Which of 12 crystals of three elements has an effective hole mass of 2.453 mₑ, within 0.090 mₑ? The effective hole mass is calculated for one candidate at a time with LDA in VASP 6.6.1. Before these calculations, the structures had been relaxed with PBEsol, which is a different method. The table below lists the minimum direct gap for each candidate. These values come from earlier calculations.

\begin{tabular}{lrr}
\hline
candidate & structure & minimum direct gap (eV) \\
\hline
ScTaO4 & Pnc2 & 3.507 \\
Cu4SO & P-43m & 1.167 \\
YOF & R-3m & 4.884 \\
Ba3In2O6 & I4/mmm & 1.415 \\
SiSnC2 & P6\_3mc & 2.423 \\
GeSO3 & P2\_1/m & 3.177 \\
ZrGeO4 & P2\_1/c & 2.533 \\
ZrSiC2 & R3m & 0.951 \\
Na2GeO3 & Cmc2\_1 & 3.228 \\
GaIn6P7 & R3m & 0.360 \\
ZnSnO3 & R32 & 1.254 \\
Al2AsP & R3m & 2.110 \\
\hline
\end{tabular}

Among crystals of three elements, a larger minimum direct gap mostly goes with a larger effective hole mass, as earlier results show. We use this to choose among the candidates. The first candidate is YOF. Its effective hole mass comes out as 2.646 mₑ. This is too high, so the next candidate should have a smaller minimum direct gap. We take ScTaO4, whose minimum direct gap is 3.507 eV. It gives 2.442 mₑ. This result is within the tolerance, so this is the crystal being sought.